At which pressure does V (bcc) have a mean nearest-neighbour distance of 2.5312 Å, within 0.0020 Å? Calculations with LDA in SIESTA provide the answer. It is worth keeping in mind that the runs are limited to a fixed set of settings, namely 0, 3, 6 and 12 GPa.

The search begins at 6 GPa, where the value is 2.5193 Å. Our current result is too low. We know from physics that pressure usually brings the atoms closer together. This points to 0 GPa as the next setting, and the calculation gives 2.5432 Å.

A linear estimate based on the last two runs places the target at roughly 3.0 GPa. At 3 GPa, the closest setting we can use, the result is 2.5299 Å. This is within the tolerance of the target, so the search ends here.

The following table summarises the runs made, keeping the order in which they were done.

| pressure (GPa) | mean nearest-neighbour distance (Å) |
|---|---|
| 6 | 2.5193 |
| 0 | 2.5432 |
| 3 | 2.5299 |